My question here is simple: what share of As replaced by P brings the volume per atom of AlAs (zinc blende) to 20.5 Å³, give or take 0.1 Å³? To find out, I ran PBEsol calculations in GPAW. Only the following settings could be computed: 0, 25, 50, 75 and 100 %.

The first calculation, at 25 %, comes out at 22.3 Å³.

The value is above the target. With only one point I cannot yet tell the direction, so my second run is at 50 %, giving 21.7 Å³.

By a straight line through the last two points, the target should lie around 100 %. At 100 %, the nearest setting, the result is 20.5 Å³.

That is close enough to the target of 20.5 Å³, so the search ends after three runs.